## Density of states near the Fermi level across crystals of space group P4/mmm: search for a target value

Goal: among 13 crystals of space group P4/mmm, find one with a density of states near the Fermi level of 0.27 states/eV per atom within 0.02 states/eV per atom. Each candidate is calculated in turn with PBE+rVV10L using VASP. Relaxation of the structures had been done with PBE ahead of these runs. The table below lists the mean atomic mass of each candidate, which is already known.

| candidate | mean atomic mass (u) |
|---|---|
| Zr2SN | 57.13 |
| LaGa6Pd | 82.96 |
| Ca2LiGaO4 | 27.60 |
| InAu | 155.89 |
| SrZnH4 | 26.17 |
| Sr2TiTaO6 | 50.01 |
| GaFe6Pt | 74.98 |
| La2AlBiO6 | 60.98 |
| La2AlFeO6 | 45.66 |
| MnGa | 62.33 |
| Sr2NbFeO6 | 42.00 |
| TiNbRu2 | 85.73 |
| Sr2NbRuO6 | 46.52 |

Guiding the choice is a trend from earlier results for crystals of space group P4/mmm: those with a higher mean atomic mass mostly have a higher density of states near the Fermi level. Starting with GaFe6Pt gives 0.87 states/eV per atom. Above target, so the search moves to a lower mean atomic mass: Ca2LiGaO4 at 27.60 u gives 0.19 states/eV per atom. Since the result falls short of the target, Sr2NbFeO6 follows, with a higher mean atomic mass of 42.00 u, and yields 0.28 states/eV per atom. The search ends here, after three runs: this crystal meets the target, 0.27 states/eV per atom.